# Selecting a crystal by its surface energy from among films that contain lanthanum

Which of the 11 films that contain lanthanum reaches a surface energy of 0.86 J/m², within 0.04 J/m²? The candidates are calculated in turn with PET-OMat-S, using UPET.

For each candidate, the mean nearest-neighbour distance has already been calculated. These values are collected in the following table.

```
candidate       crystal structure    film  mean nearest-neighbour distance (Å)
LaInRh2Sb(100)               I4mm   4.4 Å                               2.6209
LaCo2Ge2(100)              I4/mmm   6.0 Å                               2.4575
LaMgAlAu(110)               F-43m  10.2 Å                               2.9075
LaB5P(110)                   P4mm   5.9 Å                               1.8527
LaCl3(0001)                P6_3/m   8.6 Å                               2.8132
LaRhGe3(100)                 I4mm   8.8 Å                               2.5968
LaSb(001)               rock salt  19.6 Å                               3.2404
LaCu2Ge2(100)              I4/mmm   4.2 Å                               2.5556
La2Co3(110)                  Cmce   6.4 Å                               2.4278
LaRh2As2(100)              P4/nmm   8.7 Å                               2.5801
LaMnSi2(001)                 Cmcm   8.1 Å                               2.5464
```

The choice is guided by earlier results for films that contain lanthanum, which show that those with a larger mean nearest-neighbour distance mostly have a lower surface energy. The calculation for LaB5P(110), the first candidate, yields 2.03 J/m². This is too high, so a crystal with a larger mean nearest-neighbour distance is chosen next: LaInRh2Sb(100), with a mean nearest-neighbour distance of 2.6209 Å. It gives 0.75 J/m². According to a straight line through the last two points, the target lies at a mean nearest-neighbour distance of about 2.5549 Å. The remaining candidate closest to this is LaCu2Ge2(100) (2.5556 Å), giving 1.20 J/m². Too high. We move to a larger mean nearest-neighbour distance and take LaRhGe3(100), whose mean nearest-neighbour distance is 2.5968 Å. The result is 0.89 J/m². This crystal is therefore the one that was sought, and the search ends here.